Tuning the minimum direct gap of CrO3 (Ama2) through the biaxial strain in the (001) plane

Our question concerns CrO3 (Ama2): what biaxial strain in the (001) plane brings its minimum direct gap to 1.92 eV, give or take 0.01 eV? To find out, we run PBE+D3(BJ) calculations in VASP. The calculations in this exercise can only be run at the following settings: -3.6, -2.4, -1.2 and 0 %.

At 0 %, where we start, the calculation gives 2.00 eV. Since the first run already sat at an end of the range and came out too high, the search can only move the other way. −1.2 % gives 1.96 eV.

If we draw a straight line through the two most recent results, it meets the target near −2.4 %. We therefore run at −2.4 %, the closest setting we can use, and get 1.92 eV. This lies within the tolerance of the target, so the search ends here.